The search covers 14 crystals of space group Imm2, looking for a band gap of 0.34 eV give or take 0.05 eV. Each candidate is calculated in turn, with PBEsol in VASP.

Known in advance for every candidate is its mean atomic mass, given here.

```
candidate,mean atomic mass (u)
GaSb,95.74
HgSb,161.18
NbAs,83.91
InP,72.90
ReSb,153.99
LuAg3P2,93.42
Ir,192.22
PbTe,167.40
AuAs,135.95
BP,20.89
MgS,28.18
CdTe,120.00
AlAs,50.95
MoBi,152.47
```

Earlier results suggest a rule for crystals of space group Imm2. Those with a higher mean atomic mass mostly show a smaller band gap, and the next candidate is picked accordingly.

The first candidate is MoBi, with a band gap of 0.00 eV. That is too low, so next comes a crystal with a lower mean atomic mass: CdTe, at 120.00 u. It gives 0.63 eV. Joining the last two points with a straight line gives a mean atomic mass near 134.95 u. AuAs, with 135.95 u, is nearest among the rest and gives 0.00 eV. The search stops here without a result. The target was 0.34 eV. Going by the rule and the values gathered, the mean atomic mass should lie between 120.00 u and 135.95 u, yet no candidate still to be tried falls within those bounds. CdTe came closest, at 0.63 eV.